We have 12 crystals that contain zirconium. We want one whose mean nearest-neighbour distance is 2.47 Å, give or take 0.02 Å. Candidates are calculated one by one with r2SCAN in GPAW.

The mean atomic mass of each candidate is known in advance. Here it is.

```
candidate         structure  mean atomic mass (u)
ZrCoBi         half-Heusler                119.71
ZrNb5N6                 R32                 53.32
SrCaZr2O6            P4/mmm                 40.61
Zr4AlInN2             P-6m2                 66.84
ZrTaZnPt               P4mm                133.16
Zr5AlSn3           P6_3/mcm                 93.25
Zr2HfTiSi4Ge4            C2                 67.64
Zr3CN2                P-3m1                 52.28
ZrHfAl6                Cmcm                 53.95
ZrNbC2               P4/mmm                 52.04
ZrTaGe2              P4/mmm                104.36
ZrO2                 P2_1/c                 41.07
```

Earlier work on crystals that contain zirconium helps here. In those crystals, the mean nearest-neighbour distance mostly rises as the mean atomic mass rises. So we pick candidates accordingly. First up is Zr5AlSn3, with a result of 2.88 Å. Too high. The next candidate should have a lower mean atomic mass. We take ZrNbC2 (52.04 u), which gives 2.29 Å. The last two results, joined by a straight line, point to a mean atomic mass of roughly 64.61 u. Next: Zr4AlInN2 (66.84 u), result 2.46 Å. The search ends here. This crystal is the one.